## Looking for the right band gap among crystals that contain hafnium

Which of 16 crystals that contain hafnium has a band gap of 6.435 eV, within 0.300 eV? Calculations with HSEsol in VASP, one candidate at a time, can find out. Structural relaxation was done beforehand, with PBEsol. For every candidate, the mean atomic mass is known in advance, as follows.

| candidate | mean atomic mass (u) |
|---|---|
| HfO2 (P3_121) | 70.16 |
| HfO2 (P4_2/mnm) | 70.16 |
| ZrHfSi2O8 (I-4m2) | 37.82 |
| BaSrHfTiO6 (F-43m) | 54.73 |
| HfTiPb2O6 (R3m) | 73.68 |
| ZrHf2TiS8 (I-42m) | 62.71 |
| Ce3HfO8 (Pm-3m) | 60.57 |
| Mg2HfTiO6 (P4/mmm) | 37.10 |
| Hf2TiSiO8 (I-4m2) | 46.74 |
| ZrHfSe2S2 (C2) | 81.96 |
| HfTiO4 (P2/c) | 48.39 |
| ZrHfN2 (P4/mmm) | 74.43 |
| HfTi2WO8 (Cmm2) | 48.84 |
| Li4Hf2SiGeO10 (P-4m2) | 35.86 |
| Li8HfO6 (R-3) | 22.00 |
| K2HfSb2S6 (P-3) | 62.96 |

Earlier results for crystals that contain hafnium show that those with a higher mean atomic mass mostly have a smaller band gap, which helps guide the choice.

Starting with ZrHfSe2S2, the calculation gives 2.335 eV. Since the value is below the target, HfTi2WO8 follows, its mean atomic mass of 48.84 u being lower. It returns 0.000 eV. That result for HfTi2WO8 does not fit the rule of thumb, showing that more than mean atomic mass is at play. More candidates remain to be tried. To bring the value up, a crystal with a lower mean atomic mass is chosen: Li8HfO6, at 22.00 u. It gives 7.111 eV. Above the target, then. Next in line is Li4Hf2SiGeO10, chosen for its higher mean atomic mass of 35.86 u, and it gives 6.415 eV. This is the crystal the search was looking for, found after four runs.